## Finding the share of B replaced by Al that gives BN (zinc blende) a chosen maximum zone-centre vibration frequency

I want to find the share of B replaced by Al at which BN (zinc blende) has a maximum zone-centre vibration frequency of 1139 cm⁻¹, within 20 cm⁻¹. For this I use PBE in VASP. I can only run the calculation at 0, 25, 50, 75 and 100 %, so I will restrict the search to these settings.

The first run, at 50 %, gives 927 cm⁻¹.
This falls short of the target. To see which way the value moves, I add a run at 75 % and get 752 cm⁻¹.
From a straight line through the two latest points I estimate about 20 %. So I run at 25 %, the nearest setting available, and find 1011 cm⁻¹.
The linear estimate from the last two runs is about 0 %. The nearest setting I can use is 0 %, and there I obtain 1139 cm⁻¹.
This is near enough to 1139 cm⁻¹, and the search is finished.